The task here is to find the pressure that brings the mean nearest-neighbour distance of Ge3C5 (Cm) to 1.633 Å, with a tolerance of 0.001 Å. The answer comes from calculations with optB88-vdW using SIESTA 5.4.2. Calculations are available only at the following settings: 0, 1.5, 3 and 6 GPa.

A first run at 0 GPa yields 1.643 Å.

The value so far is too high. Since pressure usually brings the atoms closer together, the next setting should lie on the side this indicates, so we try 1.5 GPa. It gives 1.640 Å.

From a straight line through the two most recent results, the target lies at about 5.0 GPa. So the next run is at 6 GPa, the nearest available setting. It gives 1.633 Å.

The result lies within the tolerance, so no further runs are needed.